The refractive index of W2SeS3 (P3m1) as a function of pressure

We look for the pressure that brings the refractive index of W2SeS3 (P3m1) to 3.528, to within 0.007, calculating with PBE+D3(BJ) in VASP. Only the settings 0, 1.5, 3 and 4.5 GPa were available for the calculations.

The search begins at 0 GPa, with a result of 3.473. Our first run used the outermost setting there is, and the value it gave is too low. That leaves just one side to explore, so we move on to 1.5 GPa, which yields 3.529. That is close enough to the target of 3.528, and the search stops after two runs.